### In4SbAsP2 (Pmm2): finding the share of In replaced by Al that gives the wanted lattice parameter b

Our target is a lattice parameter b of 8.40 Å for In4SbAsP2 (Pmm2), within 0.03 Å. We vary the share of In replaced by Al and calculate each setting with PBEsol in CP2K. At present the workflow accepts just the settings 0, 25, 50, 75 and 100 %.

We start at 50 % and get 8.34 Å. Too low so far. To learn which way to go, we add a run at 25 %, which gives 8.49 Å. Between 25 % and 50 %, which sit next to each other among the available settings, the result crosses 8.40 Å without either run landing within the tolerance. The search reports 50 % as the closest, at 8.34 Å. Linear interpolation gives about 40 %.